We search for the strain along [010] under uniaxial stress that sets the volume per atom of AlGaAsP (Pmm2) to 21.346 Å³ within 0.010 Å³. Each run uses PET-OMAD-S in UPET 0.3.1. Calculations are available only at -2.4, -1.6, -0.8 and 0 %.

We start at -2.4 %. This gives 21.258 Å³.

The result to date is too low. The next step follows from the fact that stretching a crystal usually gives it more volume. Setting -1.6 % gives 21.347 Å³. This agrees with the target within the tolerance, and the search ends.